Calculations with LDA in GPAW 26.7.0, made for one candidate at a time, are to find which of 16 films that contain silicon has an ionisation energy of 8.39 eV, within 0.10 eV. The geometries come from an earlier relaxation with PBE. The table below lists the band gap of each candidate, taken from calculations made earlier.

| candidate | crystal structure | film | band gap (eV) |
|---|---|---|---|
| Si2Sn(110) | Imma | 9.7 Å, H-capped | 1.091 |
| Si5PbC6(10-10) | P31m | 14.4 Å | 1.538 |
| HfSiO4(110) | I4_1/amd | 4.7 Å | 3.715 |
| Si2P2O(010) | Cmc2_1 | 12.7 Å | 0.993 |
| SiS2(110) | – | 10 Å, S at the surface | 2.379 |
| SiGe(010) | Amm2 | 9.9 Å, H-capped | 0.924 |
| Si5S8O2(110) | – | 10 Å, O at the surface | 3.041 |
| SiGe4Sn(11-20) | P3m1 | 6.2 Å, H-capped | 1.091 |
| SiO2(001) | P4_12_12 | 12.4 Å | 3.582 |
| SiC(110) | zinc blende | 7.8 Å, H-capped | 1.993 |
| Si2GeN4(010) | P2_1/m | 7.5 Å | 0.892 |
| Si2N2O(010) | Cmc2_1 | 11.1 Å | 3.069 |
| ZnSiN2(11-20) | P3m1 | 9.2 Å | 1.055 |
| Si5Te2S8(110) | – | 10 Å, Te at the surface | 1.558 |
| Si3Pb2C5(100) | C2 | 15.0 Å | 0.914 |
| CuSi2P3(11-20) | P3m1 | 3.8 Å | 0.819 |

Earlier results for films that contain silicon show that those with a larger band gap mostly have a higher ionisation energy. This relation guides the choice among the candidates.

1. The calculation for the first candidate, CuSi2P3(11-20), yields 5.34 eV.
2. The value falls short of the target, so the search moves to a larger band gap, taking SiO2(001) (3.582 eV). Its result is 8.36 eV.

This crystal meets the target, and the search ends after two runs.